A search was made for the biaxial strain in the (010) plane that brought the mean nearest-neighbour distance of GaIn4P5 (Cm) to 2.505 Å, within 0.003 Å, using calculations with PET-OMat-S+D3(BJ) in UPET. No settings other than -3, -1.5, 0, +1.5 and +3 % could be used for the runs.

The initial setting was +1.5 %, for which 2.490 Å was obtained.

The current value was too low, and because stretching a crystal usually moves its atoms apart, the search turned to the side this implied. At +3 % the result was 2.506 Å.

As this was within the tolerance, the search stopped at that point.

Interpolated between the runs, a value of exactly 2.505 Å corresponded to about +2.91 %.